Target: a degree of spin polarisation near the Fermi level of 20.9 % (within 2.0 %) among 9 crystals of space group Immm. Candidates are calculated one at a time with WC using FLEUR. All crystal structures are those relaxed with PBEsol before the present runs. The mean atomic mass is already known for each candidate:

```
candidate   mean atomic mass (u)
VCo2                        56.3
VAu2                       148.3
Zr2Ti2CrN5                  40.0
Ti2CrN3                     31.6
Co2Pd                       74.8
Nb2VN3                      46.5
Ni2Pd                       74.6
NbCr2N3                     39.8
Fe2MoB4                     35.8
```

Among crystals of space group Immm, a higher mean atomic mass has mostly gone with a higher degree of spin polarisation near the Fermi level in earlier results. The choice of the next candidate relies on this, within crystals of space group Immm only.

VAu2 comes first and gives 70.0 %. Too high: the search moves to a lower mean atomic mass, choosing Co2Pd (74.8 u). The result is 75.5 %. With Co2Pd, the result moved the wrong way despite its mean atomic mass. Other factors play a part, and the search goes on. The next candidate, Ti2CrN3, has a lower mean atomic mass of 31.6 u and gives 20.9 %. This crystal is the one sought, and the search ends after three runs.